The aim is to identify one of 9 crystals of space group R32 with a band gap of 3.471 eV, accurate to 0.100 eV, and PBE calculations in GPAW are carried out candidate by candidate.

Earlier calculations provide the mean nearest-neighbour distance for every candidate, as summarised below.

```
candidate  mean nearest-neighbour distance (Å)
SrZrAl2O6                                 1.98
MgSnO3                                    2.06
BaAl2PbO6                                 2.04
Ag3SI                                     2.65
LaAl2BiO6                                 2.03
KLiTa2O6                                  2.10
Mg2Zn                                     2.98
Zn5Pb                                     2.69
GaInSe3                                   2.65
```

Earlier results for crystals of space group R32 show that those with a larger mean nearest-neighbour distance mostly have a smaller band gap, and this trend guided the choice of candidates. The search starts with Ag3SI, for which the calculation gives 0.264 eV. The value lies below the target, which points to a candidate whose mean nearest-neighbour distance is smaller. For LaAl2BiO6, with 2.03 Å, the result is 2.641 eV. Too low a result leads next to SrZrAl2O6, whose mean nearest-neighbour distance of 1.98 Å is smaller, and the calculation gives 3.477 eV. This value matches the target of 3.471 eV within the tolerance, so this crystal is the one sought.